One at a time, candidates from 13 films with (11-20) faces that contain phosphorus are calculated with LDA in CP2K until one shows an ionisation energy of 6.2 eV, within 0.1 eV. The geometries come from an earlier relaxation with PBE. Earlier calculations give the band gap of each candidate, as listed below.

```
candidate,crystal structure,film,band gap (eV)
Al2Ga2PN3(11-20),P3m1,8.3 Å,0.736
K2Pb2SbP(11-20),P3m1,8.9 Å,0.380
Al3InP4(11-20),P3m1,9.9 Å,1.561
Al2Ga2AsP3(11-20),R3m,5.9 Å,0.439
Ga5As3P2(11-20),R3m,8.0 Å,1.079
GaAlP2(11-20),P3m1,11.7 Å,1.421
Al2SbP(11-20),R3m,8.3 Å,0.929
Ga5As2P3(11-20),R3m,4.0 Å,1.702
AlP(11-20),wurtzite,3.9 Å,2.163
AlIn2AsP2(11-20),P3m1,6.2 Å,0.634
Al5AsP4(11-20),R3m,3.9 Å,2.188
K4ZnP2(11-20),R-3m,14.1 Å,0.358
Ga5As4P(11-20),R3m,6.0 Å,0.326
```

Earlier results for films with (11-20) faces that contain phosphorus show that those with a larger band gap mostly have a higher ionisation energy. This relation guides the choice among the candidates.

The search starts with GaAlP2(11-20), which gives 5.7 eV.

Too low a result calls for a larger band gap. The choice falls on Ga5As2P3(11-20), whose band gap is 1.702 eV, and it gives 5.6 eV.

With Ga5As2P3(11-20), the value moved away from the target instead of toward it. Evidently the band gap is not the only factor, and the search goes on. To raise the value, a crystal with a larger band gap is needed. AlP(11-20), with 2.163 eV, gives 6.1 eV.

This crystal is therefore the one sought, and the search ends.